To find a crystal with a minimum direct gap of 3.54 eV, within 0.10 eV, among 12 crystals with the cubic perovskite structure, we calculate the minimum direct gap of the candidates one by one, with PBEsol in FLEUR. For the structures themselves we relied on a previous relaxation with r2SCAN.

The table below lists the known mean atomic mass of each candidate.

| candidate | mean atomic mass (u) |
|---|---|
| SrTiO3 | 36.70 |
| CsGeBr3 | 89.05 |
| SrZrO3 | 45.37 |
| AlBiO3 | 56.79 |
| TlPbI3 | 158.46 |
| SrSnO3 | 50.87 |
| SrHfO3 | 62.82 |
| NaPbI3 | 122.18 |
| HfSnO3 | 69.04 |
| BaSiO3 | 42.68 |
| CsCdBr3 | 97.01 |
| KGeI3 | 98.49 |

Among crystals with the cubic perovskite structure, a higher mean atomic mass has mostly gone with a smaller minimum direct gap in earlier results. We use this to decide which candidate to try.

Our first choice is NaPbI3. The result is 1.30 eV. We are below the target, so we move to a lower mean atomic mass and take SrZrO3 (45.37 u). The result is 3.56 eV. This crystal satisfies the requirement, and we can stop after two runs.